The objective is to find, among 11 crystals of four elements, a crystal whose density is 5.7 g/cm³ within 0.2 g/cm³. Each candidate is calculated separately with PET-OMat-S in UPET. Known values of the mean atomic mass for the candidates are as follows.

```
candidate            mean atomic mass (u)
Al8PtRh2Ru (C2/m)                      60
AlFeAs2O6 (R3m)                        33
Al2CoNi2Pt (P4mm)                      71
Ba2CaIrO6 (Fm-3m)                      60
SrCa5Li3Pt3 (Cm)                       75
La6In2CN (Fm-3m)                      109
Y2NiSiO6 (P4/mmm)                      36
Al2Cu2Se3S (C2)                        56
In2Ag2Au3Bi3 (C2/m)                   166
InTlAsP (Pmm2)                        106
TiTa2VC4 (Pmmm)                        64
```

For crystals of four elements, earlier results indicate that the density is mostly higher where the mean atomic mass is higher. This trend is used to select the next candidate.

For TiTa2VC4, the first candidate, the calculated density is 10.0 g/cm³.

With the result too high, a candidate with a lower mean atomic mass is selected, namely AlFeAs2O6 at 33 u. It yields 4.4 g/cm³.

A linear estimate from the last two results places the target near a mean atomic mass of 40 u. The closest remaining candidate is Y2NiSiO6, at 36 u. Its result is 5.7 g/cm³.

This is the crystal in question, and no further candidates are examined.